## Screening crystals of space group P3m1 that contain nitrogen for a target elastic constant C11

The question is which of 9 crystals of space group P3m1 that contain nitrogen has an elastic constant C11 of 113 GPa, within 10 GPa. The elastic constant C11 is calculated for one candidate at a time with PBEsol in VASP.

From earlier calculations, formation energy is available for every candidate and is given in the table below.

```
candidate  formation energy (eV/atom)
HfMoN                          −0.940
In3P2N                          0.007
AlGaIn4N6                      −0.292
Hf2TiC2N                       −1.324
Ta3VN2                         −0.955
YGaInN3                        −0.571
HfTi2CN2                       −1.616
TiNbN                          −1.253
ScAl2InN4                      −1.110
```

Earlier results for crystals of space group P3m1 that contain nitrogen indicate that those with a higher formation energy mostly have a lower elastic constant C11, and the choice was guided by this.

Hf2TiC2N was calculated first and gives 522 GPa.

This is too high, so a crystal with a higher formation energy is taken next: In3P2N, with a formation energy of 0.007 eV/atom. It gives 120 GPa.

This is therefore the crystal that was being looked for, with the target of 113 GPa met within tolerance.